For 15 crystals that contain calcium, the volume per atom is not yet known. The crystal that reaches 27.88 Å³, within 0.70 Å³, is located by calculating the candidates successively with LDA in Quantum ESPRESSO 7.5. Known in advance for all candidates is the mean atomic mass, as listed here:

```
candidate,structure,mean atomic mass (u)
Ca2FeI6,Fm-3m,99.7
CaCu2Si2,I4/mmm,44.7
SrCaS2,P4/mmm,48.0
CaF2,fluorite,26.0
Ca2SeO,P4/mmm,43.8
SrCaAsBr,P4/mmm,70.6
CaMgF4,P4/mmm,23.4
Ca2TiPtO6,I4/m,41.9
CaMg2Sb2,P-3m1,66.4
CaCdAsCl,P-6m2,65.7
Ca2PCl,R-3m,36.6
CaMoS2Cl,I-4m2,47.1
Sr2CaRu3O9,Cmmm,44.2
SrCaTiPtO6,I-4,46.7
Ca3W2O9,R-3c,45.1
```

Among crystals that contain calcium, a higher mean atomic mass has generally gone together with a larger volume per atom in earlier results, and the search makes use of this.

The first calculation concerns Ca2SeO, and the result is 19.37 Å³. A higher mean atomic mass is called for, as the last value was too low. For CaMg2Sb2, with a mean atomic mass of 66.4 u, the calculation gives 26.70 Å³. On a linear estimate from the two most recent results, the target corresponds to a mean atomic mass near 70.0 u. The closest remaining candidate is SrCaAsBr, at 70.6 u. Its result is 27.12 Å³. Being too low, this result points to a crystal with a higher mean atomic mass. The choice falls on Ca2FeI6 (99.7 u), which yields 30.52 Å³. The search is concluded with a negative result. According to the results so far and the rule applied, the mean atomic mass of the sought crystal ought to lie in the interval from 70.6 u to 99.7 u. Every untried candidate lies outside it. The closest value recorded is 27.12 Å³, for SrCaAsBr.